The goal is the biaxial strain in the (0001) plane at which CoNiRu (P3m1) has a Fermi velocity of 2.890 ×10⁵ m/s, to within 0.006 ×10⁵ m/s. Each run uses PBE in GPAW. PBEsol was used for the relaxation that preceded these calculations. Runs are possible only at 0, +1, +2 and +3 %.

The first setting tried is 0 %. It yields 3.007 ×10⁵ m/s. The result is too high, and the first run sat at the edge of the range. So only one direction is left. Running +2 % gives 2.919 ×10⁵ m/s.

A straight line through the last two runs reaches the target near +2.7 %. The nearest available setting is +3 %, which gives 2.886 ×10⁵ m/s. The target is 2.890 ×10⁵ m/s, and this result lies within the tolerance. We stop here.